Which of 12 crystals that contain indium has an effective electron mass of 0.134 mₑ, within 0.010 mₑ? Each candidate is calculated in turn. The calculations use WC in SIESTA.

For each candidate, the minimum direct gap is known from previous calculations. The table collects these values.

```
candidate  structure  minimum direct gap (eV)
RbInS2        I4/mcm                     2.13
InAlSb2        I-42d                     0.58
ScIn5N6         P31m                     0.71
AlGaIn2O6      P-6m2                     1.95
Sc2AlInO6         R3                     3.66
Al3InP4          R3m                     1.96
GaInCu2O4      P-3m1                     0.89
Rb2KInF6       Fm-3m                     5.39
YInN2            R3m                     0.88
AlInO3           R-3                     2.57
LiInSe2       Pna2_1                     1.65
ScZnInO4         R3m                     1.83
```

Earlier results for crystals that contain indium show a trend. Those with a larger minimum direct gap mostly have a larger effective electron mass. This guides the choice. The rule applies only to crystals that contain indium.

A first calculation for AlGaIn2O6 gives 0.220 mₑ. The result is too high. Next comes YInN2, with a smaller minimum direct gap of 0.88 eV. Its value is 0.138 mₑ. It matches the target of 0.134 mₑ. The search stops after two runs.